At which pressure does the change in volume per atom of KI (rock salt) come to -15.4 %, within 0.6 %? We answer this with PET-OMAD-S calculations in UPET 0.3.1. Calculations can be run at 1, 2, 3 and 4 GPa and at no other settings.

Starting at 1 GPa gives -7.1 %. Since the first run, at an extreme setting, came out too high, settings on only one side are left. Next: 2 GPa, giving -12.0 %. A linear estimate from the last two runs puts the target near 2.7 GPa. We run at 3 GPa, the closest available setting, and get -15.5 %. The target, -15.4 %, is met within tolerance. Search complete.